## Dependence of the mean nearest-neighbour distance of AgF (single layer) on biaxial strain in its plane

The question addressed here is at which biaxial strain in its plane the mean nearest-neighbour distance of AgF (single layer) reaches 2.377 Å, within 0.005 Å. It is answered by LAK calculations in VASP. Runs can be performed at -2, -1, 0, +1 and +2 % and at no other settings.

A first calculation at 0 % gives 2.405 Å.

The current value is too high. It is known that stretching a crystal usually moves its atoms apart. The search therefore moves to -2 %, which yields 2.356 Å.

From a linear estimate based on the last two runs, the target lies at about -1.1 %. The next run is therefore made at -1 %, the nearest available setting, and gives 2.380 Å.

Since this is within the tolerance, the search terminates here, having required three runs.